Problem: which of 11 crystals that contain titanium has a minimum direct gap of 4.149 eV, within 0.090 eV? The minimum direct gap is calculated with r2SCAN in VASP, one candidate at a time.

Known mean nearest-neighbour distances of the candidates, from earlier calculations, are listed below.

\begin{tabular}{lrr}
\hline
candidate & structure & mean nearest-neighbour distance (Å) \\
\hline
BaSrTi2O6 & R3m & 2.07 \\
Zr2HfTiO8 & C222 & 2.01 \\
TiTl2F6 & P-3m1 & 2.11 \\
MgTiGaIr & F-43m & 2.69 \\
TiMnO3 & R-3 & 1.93 \\
Ti4Pb2O9F2 & C2/m & 1.99 \\
LiLaHfTiO6 & F-43m & 2.12 \\
TiSiO4 & P321 & 1.69 \\
ZrTiO4 & I-4m2 & 1.99 \\
Ba3Ti2O7 & Fmm2 & 2.14 \\
TiSnO4 & Pnc2 & 1.92 \\
\hline
\end{tabular}

Earlier results for crystals that contain titanium show that those with a larger mean nearest-neighbour distance mostly have a smaller minimum direct gap. This guides the choice of the next candidate. The first candidate is BaSrTi2O6, with a minimum direct gap of 2.480 eV. That is too low, so a crystal with a smaller mean nearest-neighbour distance comes next: TiSnO4, with a mean nearest-neighbour distance of 1.92 Å. It gives 3.494 eV. To bring the value up, TiSiO4 is taken next, since its mean nearest-neighbour distance is smaller (1.69 Å). The result is 4.177 eV. Since this result meets the target within the tolerance, this crystal is the answer.